Search over 9 crystals of two elements for a density of 2.437 g/cm³, within 0.100 g/cm³. Method: rVV10. Program: VASP 6.6.1. One candidate per run. The table lists the mean atomic mass of all candidates, known beforehand.

| candidate | mean atomic mass (u) |
|---|---|
| ZnS (P6_222) | 48.7 |
| Se2C (rutile) | 56.7 |
| HfO2 (I4_1/amd) | 70.2 |
| BN (R3m) | 12.4 |
| B4C (R-3m) | 11.1 |
| ZrS2 (P6_3mc) | 51.8 |
| SbTe (P-3m1) | 124.7 |
| ZnS (zinc blende) | 48.7 |
| CrB2 (P6/mmm) | 24.5 |

Among crystals of two elements, those with a higher mean atomic mass mostly have a higher density. The search uses this.

Run 1 is CrB2. Its density comes out as 5.291 g/cm³. Too high. Next is a crystal with a lower mean atomic mass, B4C at 11.1 u. Result: 2.469 g/cm³. This is the crystal searched for. The search ends.